The question here is at which share of Se replaced by S the longitudinal speed of sound of CaSeO3 (Pnma) reaches 5.698 km/s, within 0.030 km/s. Calculations with MACE-MPA-0 in MACE are used to answer it. Runs are possible at 25, 50, 75 and 100 % and at no other setting.

At 25 %, the first calculation gives 5.428 km/s. The starting setting sat at the edge of what is available, and the value it produced is too low. That leaves only settings on one side. Running 50 % next gives 5.528 km/s. The straight line through the last two points crosses the target at about 93 %. Running at 100 %, the closest available setting, gives 5.930 km/s. Drawing a straight line through the last two results gives about 71 % for the target. The closest setting that can be run is 75 %. It gives 5.701 km/s. This meets the tolerance, and no further runs are needed.